Here is how I found the strain along [110] under uniaxial stress at which HfSiO4 (I4_1/amd) has a minimum direct gap of 5.774 eV, to within 0.002 eV. All runs were done with PBEsol in VASP. Bear in mind that the calculations can be set up at -1.5, -0.75, 0, +0.75 and +1.5 % and at no other settings.

My starting point was 0 %, and the result there was 5.761 eV. It was too low, and without a second point I had no idea which way to go, so I ran -1.5 % as well, giving 5.777 eV. I then tried -0.75 %, between -1.5 % and 0 %, since the target lies between the results at those two settings. The result was 5.773 eV. Since this lies within the tolerance, the search was complete after three runs. An interpolation between the runs puts exactly 5.774 eV at around -0.938 %.

Here are all the runs I just described, in the order I made them:

```
strain (%)	minimum direct gap (eV)
0	5.761
-1.5	5.777
-0.75	5.773
```